The aim was to find the share of Si replaced by Sn at which the longitudinal speed of sound of Si (diamond) reached 4.02 km/s, within 0.20 km/s. Calculations with PBE in VASP were used to answer this. The workflow allowed runs at 0, 37.5, 50, 75 and 100 % and at no other settings.

A first calculation was made at 100 %. The result was 3.42 km/s. A value that was too low came from the first run, which had used the setting at the end of the range. The search therefore continued with 50 % on the only side left, and this run gave 4.91 km/s. Following a straight line through the last two points, the target was expected at about 80 %. The next run, at 75 %, gave 3.98 km/s. The result lay close enough to the target of 4.02 km/s, so the search stopped here.